Calculations at the PET-OMAD-S level in UPET 0.3.1 were used to locate the biaxial strain in the (10-10) plane at which ZnSe (wurtzite) attains a strain normal to the plane of −0.87 %, to within 0.20 %. Runs can be carried out only at -2.4, -1.2, +1.2 and +2.4 %, with no intermediate settings.

Starting at +2.4 %, we obtain −1.85 %.
With the current value too low, the choice of the next setting follows from the fact that a crystal that is stretched in a plane usually gets thinner across it. Accordingly, −1.2 % is calculated next and yields 1.01 %.
The linear estimate based on the last two runs is about +1.2 %, and the closest setting that can be used, +1.2 %, gives −0.95 %.
With this result inside the tolerance, the search stops, having taken three runs in total.

The following table gathers the complete set of runs from the preceding discussion, ordered as they were made.

| strain (%) | normal strain (%) |
|---|---|
| 2.4 | −1.85 |
| −1.2 | 1.01 |
| 1.2 | −0.95 |